Here we want to know what biaxial strain in the (11-20) plane brings the in-plane stress of InAs (wurtzite) to -1.4 GPa, within a tolerance of 0.3 GPa. Each step is a calculation with LDA using GPAW. In this tutorial, the only settings we can run are -2.4, -1.2, +1.2 and +2.4 %.

Starting at +2.4 %, the result is 2.6 GPa. So far the value is too high. Since more stretching needs more tensile stress, the next setting should lie on the side this points to, so we try -1.2 %. It gives -1.3 GPa. This result is close enough to the target of -1.4 GPa, and the search stops here after two runs.